Among 13 crystals that contain aluminium, I looked for one with a maximum zone-centre phonon frequency without LO shift of 760.7 cm⁻¹, within 30.0 cm⁻¹. I calculated the maximum zone-centre phonon frequency without LO shift with PBE+D3(BJ) in VASP, one candidate at a time. For all candidates the mean atomic mass was known beforehand, as listed here.

```json
[
  {"candidate": "Al2SbAs", "structure": "P3m1", "mean atomic mass (u)": 62.7},
  {"candidate": "AlB3PN3", "structure": "P3m1", "mean atomic mass (u)": 16.6},
  {"candidate": "Al4Se3S", "structure": "P3m1", "mean atomic mass (u)": 47.1},
  {"candidate": "AlCuF4", "structure": "Cmmm", "mean atomic mass (u)": 27.8},
  {"candidate": "AlInS3", "structure": "Cm", "mean atomic mass (u)": 47.6},
  {"candidate": "NbAlAs2Br2", "structure": "Pm", "mean atomic mass (u)": 71.6},
  {"candidate": "AlGaB2N4", "structure": "P-6m2", "mean atomic mass (u)": 21.8},
  {"candidate": "TiAlO3", "structure": "P3m1", "mean atomic mass (u)": 24.6},
  {"candidate": "GaAlP2", "structure": "P3m1", "mean atomic mass (u)": 39.7},
  {"candidate": "AlGaSeS", "structure": "P3m1", "mean atomic mass (u)": 51.9},
  {"candidate": "Al2SeS", "structure": "P3m1", "mean atomic mass (u)": 41.2},
  {"candidate": "Al2TeSe", "structure": "R3m", "mean atomic mass (u)": 65.1},
  {"candidate": "AlB2PN2", "structure": "Cm", "mean atomic mass (u)": 17.9}
]
```

Earlier results show that, among crystals that contain aluminium, a higher mean atomic mass mostly goes with a lower maximum zone-centre phonon frequency without LO shift. This guided which candidate I tried next.

The search began with AlGaSeS, which gave a maximum zone-centre phonon frequency without LO shift of 474.3 cm⁻¹. Too low. I picked GaAlP2 next, with a lower mean atomic mass of 39.7 u, and obtained 442.0 cm⁻¹. With GaAlP2 the value moved away from the target, which the rule of thumb did not predict. The mean atomic mass is not the whole story, and I continued. To bring the value up, I turned to a crystal with a lower mean atomic mass. That was AlGaB2N4, at 21.8 u, which gave 1171.4 cm⁻¹. A straight line through the last two results puts the target at a mean atomic mass of about 31.9 u. Of the candidates left, AlCuF4 comes nearest with 27.8 u, and it gave 634.1 cm⁻¹. Following a straight line through the last two results leads to a mean atomic mass of about 26.4 u. I ran TiAlO3, the nearest remaining candidate at 24.6 u, and obtained 765.9 cm⁻¹. That matches the target of 760.7 cm⁻¹ within the tolerance, which makes this crystal the one sought. The search took five runs.